## The biaxial strain in the (010) plane at which TaNbAsP (Imm2) reaches a given density

The task here is to find the biaxial strain in the (010) plane at which the density of TaNbAsP (Imm2) comes to 9.184 g/cm³, within 0.030 g/cm³. We answer it by calculation with PET-OMat-S in UPET 0.3.1. For this question the available settings are -3, -1.5, 0, +1.5 and +3 %, and the answer must be drawn from among them.

We begin at 0 % and obtain 9.328 g/cm³. The value so far is too high. Since stretching a crystal usually lowers its density, the next setting lies on the side that corrects this, and it is +3 %. It gives 9.037 g/cm³.

A straight line through the last two runs reaches the target at about +1.5 %. The nearest setting available is +1.5 %, which gives 9.182 g/cm³. This is close enough to the target, and no further run is needed.

The table below lists every run described above, in the order in which it was made.

\begin{tabular}{lr}
\hline
strain (\%) & density (g/cm³) \\
\hline
0 & 9.328 \\
3 & 9.037 \\
1.5 & 9.182 \\
\hline
\end{tabular}